**Screening films that contain magnesium for a target ionisation energy**

Which of 12 films that contain magnesium has an ionisation energy of 4.8 eV, within 0.1 eV? The ionisation energy is calculated with PBE in GPAW 26.7.0, one candidate at a time.

The table lists the band gap of each candidate, as obtained in earlier calculations.

| candidate | crystal structure | film | band gap (eV) |
|---|---|---|---|
| Mg2Sn(111) | antifluorite | 3.9 Å | 0.3 |
| MgCdSe2(10-10) | P6_3mc | 7.5 Å | 1.4 |
| MgZnSeS(11-20) | P3m1 | 6.1 Å | 2.7 |
| Mg2Zn3SnSe3S3(10-10) | P31m | 18.1 Å | 1.3 |
| Mg2ZnCdS4(11-20) | P3m1 | 4.0 Å | 3.0 |
| MgZn3Se2S2(11-20) | P3m1 | 4.0 Å | 2.9 |
| Mg2CdHgTe4(010) | Cm | 4.7 Å | 2.2 |
| MgSiN2(11-20) | R3m | 4.6 Å | 1.3 |
| Mg2SiSnN4(100) | I-4 | 4.7 Å | 0.7 |
| KMgSb(100) | P4/nmm | 14.5 Å | 1.0 |
| MgSiO3(100) | C2/m | 10.4 Å | 3.1 |
| SrMgF4(010) | Cmc2_1 | 22.1 Å | 6.3 |

For films that contain magnesium, earlier results link a larger band gap mostly to a higher ionisation energy. The search uses this to choose candidates.

For Mg2SiSnN4(100), the first candidate, the ionisation energy is 4.4 eV. Too low. Next is Mg2Zn3SnSe3S3(10-10), whose band gap is larger at 1.3 eV, giving 4.8 eV. The result is within the tolerance, and this crystal is the one sought.